This search covers 12 crystals that contain boron. It seeks a Young's modulus of 62.32 GPa (tolerance 10.00 GPa) and calculates it with PET-MAD-S 1.6 in UPET for one candidate at a time. The table lists the formation energy of every candidate, taken from earlier calculations.

| candidate | structure | formation energy (eV/atom) |
|---|---|---|
| ThLaW2B8 | Amm2 | -0.5702 |
| ZnCuPd2Ir4B4 | P1 | -0.3385 |
| Al2GaBSb4 | P3m1 | 0.0270 |
| InBSbP | R3m | 0.0118 |
| GaAg2BS4 | I-4 | -0.5128 |
| AlAgB4C4 | P2/m | -0.0112 |
| InBSbP | Pmm2 | 0.1251 |
| InB3N4 | P3m1 | -0.3844 |
| In3B5As8 | Pm | 0.1716 |
| Ga4B2Sb5P | P1 | -0.0023 |
| Ga2InB3N6 | P3m1 | -0.3487 |
| Al2GaB3N6 | P31m | -0.9422 |

Among crystals that contain boron, a higher formation energy has mostly gone with a lower Young's modulus in earlier results, and the choice follows this. First: Al2GaB3N6, with a Young's modulus of 360.21 GPa. The result exceeds the target, so the search moves to a higher formation energy: AlAgB4C4 (-0.0112 eV/atom) yields 196.28 GPa. Too high, so next is In3B5As8, with its higher formation energy (0.1716 eV/atom). It comes out at 59.37 GPa. That matches the target of 62.32 GPa, so this is the crystal sought. The search ends after three runs.